Aim: among 13 crystals that contain phosphorus, find one with a formation energy of −0.364 eV/atom, within 0.020 eV/atom. Candidates are calculated one by one with PBE in the unnamed plane-wave code. The table gives the known mean atomic mass for every candidate.

| candidate | structure | mean atomic mass (u) |
|---|---|---|
| Mn3Pd3AsP2 | P-62m | 69.0 |
| In6Sb2As3P | P3m1 | 99.0 |
| RbPH2O4 | P2_1/c | 22.8 |
| In6SbAs2P3 | P31m | 87.8 |
| NbCrW2AsP | P4mm | 103.1 |
| Ga3InP4 | P-43m | 56.0 |
| Li4CdP2 | R-3m | 28.9 |
| Al3In3Sb2AsP3 | Aem2 | 69.7 |
| AlGaIn2P4 | Cm | 56.3 |
| Al6As3P2N | P31m | 38.6 |
| Al7As6P | R3m | 47.8 |
| Al3In3Bi3As2P | Cm | 102.8 |
| Co2NiPtP2 | P-62m | 72.3 |

For crystals that contain phosphorus, earlier results suggest that the formation energy is mostly higher where the mean atomic mass is higher, so the choice follows the mean atomic mass. First up is NbCrW2AsP, at −0.145 eV/atom. The result is too high. Next comes In6Sb2As3P, whose mean atomic mass is lower (99.0 u). It gives −0.017 eV/atom. The result for In6Sb2As3P moved away from the target, against the rule of thumb, so mean atomic mass is not all that counts. The search goes on. To come down, the next choice is Co2NiPtP2, whose mean atomic mass of 72.3 u is lower. It gives −0.339 eV/atom. The linear estimate from the last two results is a mean atomic mass of about 70.2 u. The closest remaining candidate is Al3In3Sb2AsP3, at 69.7 u: −0.285 eV/atom. Moving away from the target, Al3In3Sb2AsP3 shows that mean atomic mass is not the only factor. The search goes on. To come down, the next choice is Mn3Pd3AsP2, whose mean atomic mass of 69.0 u is lower. It gives −0.319 eV/atom. This is too high. The next candidate should have a lower mean atomic mass. AlGaIn2P4, at 56.3 u, gives −0.374 eV/atom. That matches the target of −0.364 eV/atom, so this is the crystal sought, found after six runs.